**Searching crystals with the antifluorite structure for a given density**

This part of the data set asks which of 8 crystals with the antifluorite structure has a density of 9.758 g/cm³, within 0.200 g/cm³. The density is calculated for one candidate at a time with rSCAN in VASP 6.6.1.

Below, the candidates are listed with their mean atomic mass, which did not need to be calculated for the search.

```
candidate,mean atomic mass (u)
Be2C,10
Mg2Si,26
Al2Ru,52
Na2S,26
In2Au,142
Al2Cu,39
Al2Au,84
Mg2Ge,40
```

The choice of candidates is guided by earlier results for crystals with the antifluorite structure. In these, a higher mean atomic mass has mostly come with a higher density.

Mg2Si is calculated first, with a result of 2.017 g/cm³. To bring the result up, the search picks a crystal with a higher mean atomic mass: In2Au (142 u). It gives 9.892 g/cm³. This crystal fits the search, and no further candidates are needed.